This search looks among 13 crystals that contain arsenic for one whose bulk modulus equals 57.8 GPa, within 3.0 GPa. Candidates are calculated one after the other with PBE in VASP. The following table gives the volume per atom of the candidates, as obtained in earlier calculations.

<table>
<tr><th>candidate</th><th>structure</th><th>volume per atom (Å³)</th></tr>
<tr><td>Al3Sb2As</td><td>P-4m2</td><td>27.905</td></tr>
<tr><td>CaMg2As2</td><td>P-3m1</td><td>23.718</td></tr>
<tr><td>Al4SbAsP2</td><td>P-42m</td><td>23.652</td></tr>
<tr><td>In2AsN</td><td>P-4m2</td><td>22.107</td></tr>
<tr><td>AlSnAsSe</td><td>P4/mmm</td><td>23.028</td></tr>
<tr><td>AlBAs2</td><td>P3m1</td><td>18.646</td></tr>
<tr><td>GaIn2SbAs2</td><td>I-4m2</td><td>29.748</td></tr>
<tr><td>K2LiAs</td><td>Cmcm</td><td>31.180</td></tr>
<tr><td>Al3Ga2Sb2As3</td><td>Cm</td><td>26.171</td></tr>
<tr><td>NaCuAs</td><td>P6_3/mmc</td><td>20.996</td></tr>
<tr><td>Ga3InAs4</td><td>P3m1</td><td>25.226</td></tr>
<tr><td>AlB3As4</td><td>P-43m</td><td>16.314</td></tr>
<tr><td>B4Sb2AsP</td><td>P-42m</td><td>15.457</td></tr>
</table>

Earlier results for crystals that contain arsenic show that those with a larger volume per atom mostly have a lower bulk modulus. The next candidate is chosen with this in mind.

1. The search begins with Al3Sb2As, which gives 54.3 GPa.
2. To bring the value up, the next candidate should have a smaller volume per atom. The choice is Al3Ga2Sb2As3, at 26.171 Å³, which gives 55.9 GPa.

At 55.9 GPa, the value for Al3Ga2Sb2As3 is within the tolerance. The search is complete after two runs.